The question is at which biaxial strain in the (001) plane the net spin moment per atom of Fe4Ni (Fmmm) reaches 1.875 μB, within 0.006 μB. I answered it with PBEsol calculations in VASP. The setup allows runs at -2, -1, 0, +1 and +2 % and at no other settings.

The first setting is 0 %. The result is 1.904 μB. The value lies above the target. To learn which way to go, a second run was made at −1 %, giving 1.875 μB. That is close enough to 1.875 μB, so no further runs are needed.